# Exercise: choosing among crystals that contain aluminium by bulk modulus

Among 11 crystals that contain aluminium, we seek a bulk modulus of 173 GPa, within 5 GPa. Each trial is one MACE-MPA-0 calculation in MACE. Below, formation energy for each candidate, taken from earlier calculations.

```
candidate,formation energy (eV/atom)
Hf3Ti3Al2Pt (Amm2),-0.401
AlGa (R-3m),0.020
Al2SbAs (P3m1),-0.293
Al6CuRu2 (C2/m),-0.466
AlGa3Cu4O8 (P-3m1),-1.644
Cr2AlB (P6_3/mmc),-0.124
Al2Ga4SbAs5 (P3m1),-0.347
Al3NiRhIr (P3m1),-0.881
YAlFe3Si (P6_3/mmc),-0.407
AlB4AsP4 (Imm2),-0.272
Al2GaB3P6 (P3m1),-0.183
```

Use the trend found earlier for crystals that contain aluminium: a higher formation energy mostly means a lower bulk modulus.

1. The first candidate is Hf3Ti3Al2Pt, with a bulk modulus of 132 GPa.
2. To bring the value up, we choose a lower formation energy. Al3NiRhIr has −0.881 eV/atom and gives 200 GPa.
3. A straight line through the last two results puts the target at a formation energy of about −0.690 eV/atom. Of the crystals left, Al6CuRu2 comes nearest (−0.466 eV/atom), and it gives 141 GPa.

The results so far and the rule guiding the search place the formation energy of the wanted crystal between −0.881 eV/atom and −0.466 eV/atom. No untried candidate lies in this range, so the search ends without a match. The closest result was that of Al3NiRhIr, at 200 GPa.